For Ti2SiPbO8 (P3m1), the pressure is varied until the minimum direct gap reaches 1.75 eV within 0.02 eV. All runs use PBEsol in the unnamed plane-wave code. The workflow accepts 0, 1, 2, 3 and 4 GPa as settings and no others.

Starting at 4 GPa, the run returns 2.03 eV. With the first run at an end of the range and its value too high, only one direction is left to explore. The workflow continues with 2 GPa: 1.84 eV.

Drawing a straight line through the last two results puts the target near 1.1 GPa. The next run uses 1 GPa and gives 1.74 eV. This is within the tolerance of the target, and the search ends after three runs.